Which of 12 crystals of two elements has a mean nearest-neighbour distance of 2.6771 Å, within 0.0400 Å? To find out, I calculated the mean nearest-neighbour distance with MS2 in GPAW for one candidate after another. I already had the mean atomic mass of each candidate. The list follows.

\begin{tabular}{lrr}
\hline
candidate & structure & mean atomic mass (u) \\
\hline
CaF2 & fluorite & 26.0 \\
TaP & WC type & 106.0 \\
Os3Si & Fm-3m & 149.7 \\
YCu & CsCl type & 76.2 \\
BP & R-3m & 20.9 \\
BN & NiAs type & 12.4 \\
GeAs & rock salt & 73.8 \\
SnC & P6\_3mc & 65.4 \\
GaPd & CsCl type & 88.1 \\
LiH & rock salt & 4.0 \\
HfB2 & P6/mmm & 66.7 \\
YAs & CsCl type & 81.9 \\
\hline
\end{tabular}

In my earlier results for crystals of two elements, those with a higher mean atomic mass mostly also have a larger mean nearest-neighbour distance. I used this to guide the choice, but only within crystals of two elements. For the first candidate, YCu, I obtained 2.9883 Å. Since the result was too high, the next candidate needed a lower mean atomic mass. I chose CaF2, with 26.0 u, and got 2.3638 Å. From a linear estimate through the last two results, the target lies near a mean atomic mass of 51.2 u. The closest remaining candidate is SnC, at 65.4 u. It gave 2.1796 Å. Here SnC went the wrong way, contrary to the rule of thumb. Clearly more than the mean atomic mass matters, and I went on from there. Since the result was too low, the next candidate needed a higher mean atomic mass. I chose GeAs, with 73.8 u, and got 2.6660 Å. This crystal is the one I was looking for, so the search ends here.